Calculations with the unnamed plane-wave code at the PBE level are applied to 10 point defects in crystals that contain nickel, one at a time, to find a crystal whose defect formation energy is -0.662 eV within 0.090 eV. Earlier calculations provide the maximum shift of a host atom for every candidate, as summarised below.

```
candidate   crystal structure                                                defect  max. shift of a host atom (Å)
Fe4Co3Ni                Im-3m                          Ni vacancy, cell of 31 atoms                           0.12
MnNiP                   P-62m                    P-on-Mn antisite, cell of 27 atoms                           0.39
Cd3Ni3Au2                Pmmm  Au vacancy (next to 4 Cd and 8 Ni), cell of 31 atoms                           0.41
NiPd2PtSi4                 Pm            Si vacancy (site 3 of 4), cell of 31 atoms                           0.11
ZnFeNiO4                 Imma                          Fe vacancy, cell of 27 atoms                           0.33
LaYNi2C4                 Pmm2                    La-on-Y antisite, cell of 32 atoms                           0.14
Zr2Ni                  I4/mcm                      H interstitial, cell of 25 atoms                           0.05
Fe2Ni                  I4/mmm                          Fe vacancy, cell of 26 atoms                           0.13
Ni2Si            antifluorite                          Si vacancy, cell of 23 atoms                           0.06
FeCoNiPt               P4/mmm                   Pt-on-Fe antisite, cell of 32 atoms                           0.08
```

The choice of candidates was guided by earlier results for point defects in crystals that contain nickel, in which a larger maximum shift of a host atom is mostly accompanied by a higher defect formation energy.

1. The first calculation, for the Si vacancy in Ni2Si, returns 1.427 eV.
2. As the result exceeds the target, the search turns to a crystal with a smaller maximum shift of a host atom, namely the H interstitial in Zr2Ni (0.05 Å), and obtains -0.646 eV.

The crystal thus satisfies the requirement, and the search concluded after two runs.